# Finding a crystal with a given Young's modulus among crystals of space group Fmm2 that contain tin

Which of 8 crystals of space group Fmm2 that contain tin has a Young's modulus of 96.67 GPa, within 9.00 GPa? To answer this, the Young's modulus of one candidate after another is calculated with PBEsol in the unnamed plane-wave code.

The table below gives the formation energy of each candidate, taken from earlier calculations.

```
candidate     formation energy (eV/atom)
ZnCu2SnSe2S2                      -0.422
Ge3Sn                              0.120
Al3Cu2Sn                          -0.098
CdCu2SnSe2S2                      -0.388
Co2SnPb3                           0.179
SiGe4Sn3C8                         0.483
Si3Ge4SnC8                         0.208
Co2Sn3Pb                          -0.021
```

In earlier results for crystals of space group Fmm2 that contain tin, candidates with a higher formation energy have mostly had a higher Young's modulus. This is used here to narrow the choice. The first calculation, for Ge3Sn, yields a Young's modulus of 69.12 GPa. As the result falls short of the target, we turn to a crystal with a higher formation energy, namely Si3Ge4SnC8 (0.208 eV/atom), which yields 358.23 GPa. A straight line through the last two results puts the target at a formation energy of about 0.128 eV/atom. Of the crystals left, Co2SnPb3 comes nearest (0.179 eV/atom), and it gives 108.25 GPa. What the results and the search rule suggest is a crystal with a formation energy from 0.120 eV/atom to 0.179 eV/atom. No candidate that has not yet been tried lies in that interval. The search is therefore closed after three runs without a match, and the closest value reached was that of Co2SnPb3, at 108.25 GPa.